Here it is shown how one of 14 crystals that contain selenium can be found with a band gap within 0.030 eV of 0.157 eV. Each calculation is made with PBEsol+D3(BJ) in GPAW 26.7.0 and covers a single candidate. For the relaxation of the crystal structures, which was done before these calculations, PBE+D3(BJ) had been used. The following table lists the mean atomic mass of each candidate, which is already known.

| candidate | mean atomic mass (u) |
|---|---|
| GaInSeS (P-6m2) | 73.89 |
| Ga4In4Se5S3 (Pm) | 76.83 |
| Sn2Te2SeS (P2/m) | 100.61 |
| Bi3Sb4AsTe6Se6 (Pm) | 121.42 |
| SiSe2 (P2_1/c) | 62.01 |
| Ga6In2Se5S3 (P3m1) | 71.19 |
| Ga8Se7S (P3m1) | 71.42 |
| GaSbTeSe2 (R3m) | 95.41 |
| Sn2TeSe2S (P2/m) | 92.50 |
| Ga2In2TeSeS2 (P31m) | 79.97 |
| GaIn3Se4 (P3m1) | 91.26 |
| GaTlTeSe (P3m1) | 120.17 |
| Bi2TeSe2 (R-3m) | 140.70 |
| Ga2Ag2Se3S (P3m1) | 78.02 |

The choice of candidates can be guided by earlier results for crystals that contain selenium. In those, the band gap was mostly smaller when the mean atomic mass was higher.

A value of 0.000 eV is obtained for GaTlTeSe, the first candidate. The value is too low. The next candidate is therefore Sn2Te2SeS, whose mean atomic mass of 100.61 u is lower, and 0.000 eV is found for it. This result is too low, so a crystal with a lower mean atomic mass is chosen next: Sn2TeSe2S, whose mean atomic mass is 92.50 u. It gives 0.000 eV. The result lies below the target. For this reason GaIn3Se4 is taken next, as its mean atomic mass is lower (91.26 u). A value of 0.252 eV is obtained. Here a search is seen to end without a result. The guiding rule and the values obtained so far suggest that the wanted mean atomic mass lies between 91.26 u and 92.50 u. However, no remaining candidate has a mean atomic mass in this window, so no further run is made. The closest value, 0.252 eV, belongs to GaIn3Se4.